### Searching over the pressure for a wanted density in WMoTe2Se2 (P3m1)

The aim is to find the pressure at which WMoTe2Se2 (P3m1) has a density of 9.39 g/cm³, to within 0.03 g/cm³. The runs use LDA in GPAW 26.7.0. Only a fixed set of settings can be run here: 0, 1.5, 3 and 4.5 GPa.

Run one is at 0 GPa and yields 8.95 g/cm³. We are too low at the moment. Since pressure raises the density, 1.5 GPa is the sensible next step. It comes out at 9.21 g/cm³.

The linear estimate from the last two runs is about 2.5 GPa. The closest available setting is 3 GPa, and it gives 9.41 g/cm³. That matches 9.39 g/cm³ within the tolerance, so no more runs are needed.